The surface energy of films with (11-20) faces: a targeted search

The aim is to find, among 9 films with (11-20) faces, a crystal whose surface energy is 0.691 J/m² to within 0.070 J/m². Candidates were calculated one after another using PBEsol in GPAW.

For each candidate, the mean nearest-neighbour distance has already been calculated. These values are collected below.

```
candidate         crystal structure    film  mean nearest-neighbour distance (Å)
NbMoB4(11-20)                P6/mmm   6.2 Å                                1.944
MnCdTe2(11-20)                P-3m1   6.2 Å                                2.716
AlCoO3(11-20)                   R-3   9.6 Å                                1.844
WSiC2(11-20)                   P3m1   9.3 Å                                1.897
CaZn2Sb2(11-20)               P-3m1   6.6 Å                                2.734
In2AsP(11-20)                  R-3m   7.8 Å                                2.639
ZrSiC2(11-20)                   R3m   9.9 Å                                1.934
Si2C(11-20)                    P3m1   4.8 Å                                1.930
AlGaInAs3(11-20)               P3m1  10.3 Å                                2.477
```

In earlier results for films with (11-20) faces, crystals with a larger mean nearest-neighbour distance have mostly shown a lower surface energy. This observation is used to choose among the candidates.

The value obtained for WSiC2(11-20), the starting candidate, is 2.258 J/m². To lower the result, a candidate with a larger mean nearest-neighbour distance is needed. In2AsP(11-20), at 2.639 Å, gives 0.656 J/m². The result falls within the tolerance, so this crystal is the one that was looked for, and the search ends after two runs.